This search looks for the strain along [1-100] under uniaxial stress at which BP (P6_3/mmc) has a transverse strain of 0.11 %, within 0.01 %. Each run uses LDA in GPAW 26.7.0. Runs are available only at -1, -0.5, +0.5 and +1 %.

The search starts at +0.5 %. The result is -0.03 %. The last result was too low. The next setting was chosen on the side indicated by a known effect. That effect is that a crystal that is stretched in one direction usually shrinks across it. With -1 %, the value is 0.18 %.

From a straight line through the last two runs, the target lies at about -0.50 %. At -0.5 %, the nearest setting, the result is 0.11 %. This is within the tolerance of the target, so the search stops.